## Finding the biaxial strain in the (0001) plane at which WSeS (P6_3mc) has a given in-plane stress

We want the in-plane stress of WSeS (P6_3mc) to be 5.255 GPa, within 0.500 GPa. The question is which biaxial strain in the (0001) plane gives this. Calculations with PBE+D3(BJ) in the unnamed code answer it. The runs can be done at -2, -1, +1 and +2 %. No other settings are possible.

The first setting is −1 %. The value there is −2.772 GPa. We have a value that is too low. It is known that more stretching needs more tensile stress. This points to +1 % as the next setting. That run gives 2.568 GPa. The last two runs define a straight line. On it, the target lies at roughly +2.0 %. The closest setting we can use is +2 %, which gives 4.949 GPa. The result lies within the tolerance. We are done after three runs.